Sought here is a crystal among 9 crystals with the antifluorite structure with a band gap of 2.007 eV, within 0.100 eV. Values come from PBE in Elk, one candidate at a time.

Listed below: the known mean atomic mass of all candidates.

```
candidate  mean atomic mass (u)
Li2S                         15
Si2Sn                        58
Ag2Se                        98
K2Te                         69
Na2Te                        58
Li2Se                        31
Na2S                         26
Cu2Te                        85
Al2Pt                        83
```

For crystals with the antifluorite structure, a higher mean atomic mass has mostly gone with a smaller band gap in earlier results. The choice is guided by that.

A first calculation, for Cu2Te, returns 0.000 eV. With the value too low, Li2Se is tried next for its lower mean atomic mass of 31 u. Result: 2.979 eV. Since the result exceeds the target, Na2Te follows, with a higher mean atomic mass of 58 u, and yields 2.034 eV. The search ends here, after three runs: this crystal meets the target, 2.007 eV.